## Bi2AsSeCl (I-4m2) and pressure: a step-by-step search for a wanted volume per atom

Our question is at what pressure the volume per atom of Bi2AsSeCl (I-4m2) reaches 26.693 Å³, allowing a tolerance of 0.050 Å³. To answer it, we run calculations with PBEsol in VASP. Only 0, 0.5, 1 and 2 GPa are available as settings for the runs, and any answer must be chosen from among them.

The first run is made at 0 GPa and gives a value of 26.962 Å³.
With a value that is too high, we can use what physics tells us to pick the next setting. In this case pressure lowers the volume per atom, which points toward 1 GPa, and that setting gives 26.484 Å³.
A linear estimate from the last two runs points to roughly 0.56 GPa. The nearest setting we can use is 0.5 GPa, which gives 26.715 Å³.
The run at 0.5 GPa gives 26.715 Å³, which meets the target, and the search ends here after three runs.